Calculations with r2SCAN in the unnamed code, made for one candidate at a time, are used to identify which of 11 crystals of two elements has a mean nearest-neighbour distance of 2.13 Å, within 0.04 Å.

For all candidates, the mean atomic mass is known already, as listed here.

| candidate | structure | mean atomic mass (u) |
|---|---|---|
| Si7C | P-43m | 26.1 |
| TiC2 | P6/mmm | 24.0 |
| CuPd3 | I4/mmm | 95.7 |
| MoN | zinc blende | 55.0 |
| NbRu | WC type | 97.0 |
| In2Co | Fddd | 96.2 |
| Cr2Ga | I4/mmm | 57.9 |
| In2Sn | antifluorite | 116.1 |
| PtRu9 | P-6m2 | 110.5 |
| SiB4 | R-3m | 14.3 |
| MoSb | WC type | 108.9 |

Guided by earlier results for crystals of two elements, in which a higher mean atomic mass mostly came with a larger mean nearest-neighbour distance, the search picks its candidates accordingly. The search starts with In2Sn, whose mean nearest-neighbour distance is found to be 3.11 Å. Too high a result leads to Si7C, a candidate with a lower mean atomic mass (26.1 u). The calculation gives 2.13 Å. With this value inside the tolerance, the search is complete after two runs.